At which pressure does the change in volume per atom of HfCdB2O6 (R-3) reach -3.318 %, within 0.200 %? I answered this with SevenNet-0 calculations in SevenNet. I have 1.5, 3, 4.5 and 6 GPa to choose from when setting up runs, and nothing in between.

I started at 1.5 GPa, which gives -1.220 %. The next run uses 4.5 GPa and gives -3.427 %. I chose it because the first run, made at the extreme setting, gave a result that was too high, so only settings on one side were left. That is within the tolerance, so the search ends here.